The task is to find which of 14 films that contain vanadium has a density of states near the Fermi level of 0.242 states/eV per atom, within 0.020 states/eV per atom. The density of states near the Fermi level is calculated for one candidate at a time, with PBEsol in the unnamed code. The mean nearest-neighbour distance of each candidate is known from earlier calculations. The table lists these values.

| candidate | crystal structure | film | mean nearest-neighbour distance (Å) |
|---|---|---|---|
| Nb2VSi6(001) | C222 | 6.5 Å | 2.5272 |
| ScVSi4(110) | – | 8 Å, Sc at the surface | 2.4714 |
| Nb2VWO8(010) | Cmm2 | 3.4 Å | 1.9357 |
| VMoN2(10-10) | P-3m1 | 7.2 Å | 2.0125 |
| VO2(101) | P4_2/mnm | 4.8 Å | 1.7679 |
| TiV3Al2C2(11-20) | P3m1 | 4.4 Å | 2.1195 |
| VNiPt(110) | Pmmm | 4.3 Å | 2.4183 |
| VIr3(111) | Cu3Au type | 8.8 Å | 2.5440 |
| ZrVC2(10-10) | R-3m | 3.6 Å | 2.0503 |
| VCoB2(100) | I-4m2 | 7.4 Å | 1.9331 |
| V2C(11-20) | CdI2 type | 4.3 Å | 1.9482 |
| ZrVP(100) | Pnma | 9.8 Å | 2.4770 |
| Ti2VSi3(010) | – | 12 Å, V at the surface | 2.6218 |
| HfVN2(11-20) | P-6m2 | 8.8 Å | 2.0342 |

Among films that contain vanadium, a larger mean nearest-neighbour distance mostly goes with a higher density of states near the Fermi level. The search uses this to pick candidates. The first run is for VMoN2(10-10). It gives 0.635 states/eV per atom. Too high a value calls for a smaller mean nearest-neighbour distance. The next candidate is VCoB2(100), at 1.9331 Å. The result is 0.712 states/eV per atom. VCoB2(100) does not follow the rule of thumb. Its result lies further from the target. Clearly the mean nearest-neighbour distance is not the whole story, and the search continues. Since that's too high, we look for a smaller mean nearest-neighbour distance. For VO2(101) the mean nearest-neighbour distance is 1.7679 Å, and the result is 0.234 states/eV per atom. This is within the tolerance. This crystal is the one sought.